At which biaxial strain in the (010) plane does the strain normal to the plane of Ge11Sn5 (Pmm2) reach -1.05 %, within 0.10 %? I answer this with MACE-MPA-0 calculations in MACE 0.3.16. For this exercise, runs are possible at -1.5, -0.75, +0.75 and +1.5 % only.

I begin with -1.5 %, which yields 1.29 %.
The value so far is too high. Since a crystal that is stretched in a plane usually gets thinner across it, I know which side to search on, and I try -0.75 % next. It gives 0.62 %.
That step was in the right direction, though too small. At +0.75 %, further along, I get -0.56 %.
I fit a straight line to the last two runs and read off about +1.37 %. The run at +1.5 %, the nearest available setting, gives -1.08 %.
This meets the target of -1.05 % within the tolerance, and the search stops.